Which of 10 films that contain germanium reaches an electron affinity of 4.149 eV, within 0.040 eV? Each candidate is calculated in turn with PBEsol in GPAW.

For each candidate the mean nearest-neighbour distance is known from earlier calculations and appears in the following table.

\begin{tabular}{lrrr}
\hline
candidate & crystal structure & film & mean nearest-neighbour distance (Å) \\
\hline
TiGe2O6(001) & C2/c & 10.5 Å & 1.78 \\
Sc2GeS4(100) & I-4m2 & 7.8 Å & 2.46 \\
Ca2Ge2Te3Se3(010) & Cm & 4.8 Å & 2.63 \\
Ge3TeSeS(010) & Cm & 4.0 Å & 2.53 \\
MgGeP2(110) & I-42d & 6.1 Å & 2.34 \\
BeGeAsP(11-20) & R3m & 7.5 Å & 2.22 \\
MgTiAu2Ge2(11-20) & R3m & 6.4 Å & 2.57 \\
Ge4SnTe5(010) & Cm & 8.4 Å & 2.80 \\
Ga2GeS(110) & I-42d & 7.9 Å & 2.41 \\
Mg2Ge(111) & antifluorite & 11.0 Å & 2.72 \\
\hline
\end{tabular}

Since earlier results for films that contain germanium mostly pair a larger mean nearest-neighbour distance with a smaller electron affinity, the search is steered accordingly.

The calculation for BeGeAsP(11-20), taken first, yields 4.854 eV.

Since the result is too high, MgTiAu2Ge2(11-20) is taken next, with its larger mean nearest-neighbour distance of 2.57 Å. It gives 4.441 eV.

Too high. Moving to a larger mean nearest-neighbour distance, the next candidate is Mg2Ge(111) (2.72 Å), which gives 2.868 eV.

A straight line through the last two results puts the target at a mean nearest-neighbour distance of about 2.60 Å. Of the crystals left, Ca2Ge2Te3Se3(010) comes nearest, at 2.63 Å, and gives 3.729 eV.

After four runs, the search closes without a match. The guiding rule and the data gathered point to a mean nearest-neighbour distance between 2.57 Å and 2.63 Å, but none of the remaining candidates lies there. The nearest value obtained was that of MgTiAu2Ge2(11-20), at 4.441 eV.